At which biaxial strain in the (010) plane does the volume per atom of GaIn3Ag3Au (Amm2) come to 20.11 Å³, within 0.02 Å³? I answered this with calculations using PET-OMat-S in UPET 0.3.1. Only -3, -2, -1 and 0 % can be used as settings.

Starting at 0 %, I obtain 20.42 Å³.
At this point the result was too high. It is known that stretching a crystal usually gives it more volume, so the next run used −2 % and gave 20.16 Å³.
Since the last step did not go far enough, I moved on to −3 % and obtained 20.11 Å³.
This falls within the tolerance, which ends the search after three runs.